Which of 12 films that contain magnesium has a surface energy of 1.521 J/m², within 0.060 J/m²? The surface energy is calculated with r2SCAN in the unnamed plane-wave code, one candidate at a time.

The table gives the mean nearest-neighbour distance of the candidates, known from earlier calculations.

| candidate | crystal structure | film | mean nearest-neighbour distance (Å) |
|---|---|---|---|
| MgSn2Pb2Se5(100) | Imm2 | 8.3 Å | 2.72 |
| Mg2AlAgS4(100) | I-42m | 14.2 Å | 2.31 |
| MgIn3(100) | I4/mmm | 11.5 Å | 3.21 |
| Mg3Zn2O5(100) | C2/m | 4.3 Å | 1.88 |
| CaMg2(10-10) | P6_3/mmc | 5.4 Å | 3.18 |
| CaMg2Sb2(10-11) | P-3m1 | 7.1 Å | 2.81 |
| MgNb2S4(100) | Pnnm | 8.6 Å | 2.45 |
| MgAl5(010) | C2/m | 5.8 Å | 2.80 |
| MgPd2Pt5(100) | I4/mmm | 7.8 Å | 2.71 |
| MgSc2N(10-10) | P6_3/mmc | 11.1 Å | 2.40 |
| MgZnO2(010) | Pmc2_1 | 11.2 Å | 1.93 |
| MgVO3(010) | Cmcm | 20.3 Å | 1.82 |

Earlier results for films that contain magnesium show that those with a larger mean nearest-neighbour distance mostly have a lower surface energy. This guides the choice among the candidates.

Starting with MgAl5(010), the result is 0.903 J/m². The value is too low. With a smaller mean nearest-neighbour distance of 2.40 Å, MgSc2N(10-10) is next and gives 1.470 J/m². The result lies within the tolerance, so this crystal is the one sought. The search took two runs.